It is to be determined which of 15 crystals of space group C2/m that contain oxygen reaches an effective hole mass of 2.685 mₑ, with a tolerance of 0.090 mₑ. The calculations are run one candidate at a time in VASP, with r2SCAN.

The band gap of each candidate, known from earlier calculations, is listed in the table below.

| candidate | band gap (eV) |
|---|---|
| Al2AgAuO4 | 1.3 |
| La2AlBiO6 | 2.8 |
| HfGe3O8 | 2.7 |
| Ti3SiO8 | 1.9 |
| ScInO3 | 3.5 |
| La4Y2O9 | 4.2 |
| HfTi2SiO8 | 2.2 |
| Lu2Si2O7 | 5.3 |
| AlB5O | 0.9 |
| Cu7AgO4 | 0.7 |
| Sr6Si2SO | 0.9 |
| Pb2TeO5 | 2.0 |
| V2ZnO6 | 2.5 |
| Ge3PbO8 | 1.0 |
| Zr2HfSiO8 | 3.1 |

Earlier results for crystals of space group C2/m that contain oxygen show that those with a larger band gap mostly have a larger effective hole mass. This was used to guide the choice of candidates.

HfTi2SiO8 is calculated first, and its effective hole mass comes out as 2.296 mₑ. The result is below the target. La2AlBiO6, whose band gap is larger (2.8 eV), is calculated next, and 1.976 mₑ is obtained. The rule of thumb is not followed by La2AlBiO6, whose result lies further from the target. Other factors than the band gap must play a part, and the search is continued. Since the value is too low, a larger band gap is looked for. La4Y2O9 (4.2 eV) is chosen and gives 1.990 mₑ. Since the value is too low, a larger band gap is looked for. Lu2Si2O7 (5.3 eV) is chosen and gives 2.701 mₑ. The search is complete at this point. The crystal sought is this one, found after four runs.